Which of 12 crystals of space group Pnma that contain germanium has a formation energy of -0.8418 eV/atom, to within 0.0300 eV/atom? We calculate the formation energy one candidate at a time with PET-OMat-S in UPET. For each candidate the mean nearest-neighbour distance is already known from earlier calculations:

| candidate | mean nearest-neighbour distance (Å) |
|---|---|
| SrCaGe | 3.14 |
| NbIrGe | 2.56 |
| GeTe | 2.83 |
| NiGe | 2.36 |
| Ca2Ge | 3.05 |
| PtGe | 2.51 |
| CoGe | 2.35 |
| Ni2Ge | 2.39 |
| RhGe | 2.48 |
| CsGeBr3 | 2.94 |
| LaGe | 2.94 |
| IrGe | 2.51 |

Earlier work on crystals of space group Pnma that contain germanium shows that their formation energies mostly fall as their mean nearest-neighbour distances grow, so the mean nearest-neighbour distance of a candidate is a fair guide to its formation energy.

We start with IrGe, which gives -0.3211 eV/atom. The result is above the target. Next is LaGe, with a larger mean nearest-neighbour distance of 2.94 Å, which gives -0.8525 eV/atom. So this is the crystal that matches the target of -0.8418 eV/atom, and the search ends.